The pressure at which H2C11OF4 (P-1) attains a specified volume per atom

This brief records a search for the pressure that brings the volume per atom of H2C11OF4 (P-1) to 9.21 Å³, to within 0.09 Å³, using rVV10 as implemented in the unnamed code. The admissible settings are limited to 0, 2, 4 and 6 GPa.

The first run, at 0 GPa, gives 10.51 Å³. At this stage the result is too high. It is known that pressure lowers the volume per atom. The search therefore moves to 4 GPa, where the value is 9.15 Å³. With this result inside the tolerance, the search stops. An interpolation between the runs places the exact value of 9.21 Å³ at approximately 3.82 GPa.